To find the biaxial strain in the (001) plane that gives Ba2HfSe2S2 (I4/mmm) a minimum optical phonon frequency of 50.9 cm⁻¹ (within 0.5 cm⁻¹), I ran the unnamed code with r2SCAN at several settings. The calculations can only be done at -1.2, 0, +1.2 and +2.4 %, so those are the values to pick from.

At -1.2 %, the result was 61.7 cm⁻¹. My first run was at an end of the range. The value came out too high. That leaves settings on one side only, so I moved to +1.2 %. It gives 57.3 cm⁻¹. The step helped but fell short. So I went further, to +2.4 %. That gave 50.9 cm⁻¹. This lies within the tolerance of the target. The search took three runs.